# Finding the biaxial strain in the (001) plane that gives LiInO2 (I4_1/amd) a wanted static permittivity

Calculations with PBEsol in VASP are used to determine the biaxial strain in the (001) plane at which the static permittivity of LiInO2 (I4_1/amd) comes to 22.2, within a tolerance of 0.3. In answering it, we can draw only on calculations at -2.4, -1.2, 0, +1.2 and +2.4 %, the settings at which runs are possible.

A first calculation at 0 % returns 23.1. So far the value is above the target. To learn which way to go, we make a second run at +1.2 %, and it returns 23.6. A straight line through the last two runs reaches the target at about -2.2 %. The nearest available setting is -2.4 %, and there the result is 19.6. The target lies between the results at -2.4 % and 0 %, so the next run is at -1.2 %, between the two. It gives 22.3. That is within the tolerance around the target of 22.2, which brings the search to an end. By interpolating between the results, we estimate that 22.2 exactly would correspond to about -1.24 %.

To close this part, the table below summarizes every run in the sequence in which it was carried out.

```
strain (%)	static relative permittivity
0	23.1
1.2	23.6
-2.4	19.6
-1.2	22.3
```